Goal: among 12 crystals of space group P3m1, find one with a minimum direct gap of 0.7 eV, within 0.1 eV. Minimum direct gap is calculated one candidate at a time with PBEsol in Quantum ESPRESSO.

Formation energy of the candidates, from earlier calculations:

```
candidate    formation energy (eV/atom)
GaInBP3                         −0.0270
ZnBeCdTe3                       −0.3098
CsHfTlF6                        −3.2082
BaGaSnH                         −0.5698
AlGa2BN4                        −0.7693
Mg2AsI                          −0.8199
Al2Ga3InAs6                     −0.3166
LaYS3                           −2.1142
Sc2InN3                         −1.1637
CdSiCS                           0.0493
Al2InB3N6                       −0.6811
MgCd2S3                         −0.8901
```

Earlier results on crystals of space group P3m1 show a trend: where formation energy is higher, minimum direct gap is mostly smaller. Candidates are chosen with this in mind. Starting point BaGaSnH, result 0.3 eV. This lies below the target. A crystal with a lower formation energy is tried next: Mg2AsI, at −0.8199 eV/atom. The result is 1.5 eV. Line through the last two results: formation energy ≈ −0.6532 eV/atom. Nearest candidate left is Al2InB3N6 at −0.6811 eV/atom. It gives 0.8 eV. Target met. This crystal ends the search after three runs.